Which of 14 crystals of space group Cmmm has a maximum zone-centre phonon frequency without LO shift of 171 cm⁻¹, to within 20 cm⁻¹? To answer this, the maximum zone-centre phonon frequency without LO shift is calculated candidate by candidate with SevenNet-l3i5, using SevenNet.

For each candidate, the volume per atom is already known from previous calculations, as the table shows.

```
candidate	volume per atom (Å³)
Fe5Co3Ni2	11.3
Ga4TeSeO4	13.5
HfTi2Pb3O9	13.2
TiNb	17.7
Al4TeSeO4	13.0
AlCu2Ir	13.4
Ir3RuO8	11.0
VRuO4	10.7
NiPd3Si8	15.5
AgSn3	25.8
CoWMoB2	10.5
In4TeSeO4	16.7
GaCuF4	12.8
AlCu2Pt	13.6
```

In earlier results for crystals of space group Cmmm, those with a larger volume per atom have mostly shown a lower maximum zone-centre phonon frequency without LO shift, and the selection of candidates relies on this.

The calculation for AlCu2Pt, the first candidate, yields 320 cm⁻¹.

Since the result lies above the target, we turn to a crystal with a larger volume per atom, namely NiPd3Si8 at 15.5 Å³. It gives 326 cm⁻¹.

The result for NiPd3Si8 moved away from the target, contrary to the rule of thumb, so the volume per atom is evidently not the only factor. The search continues nonetheless. Because the last result is too high, we move to TiNb, whose volume per atom of 17.7 Å³ is larger. The calculation yields 176 cm⁻¹.

The crystal therefore matches the target within the tolerance and is the one the search was looking for.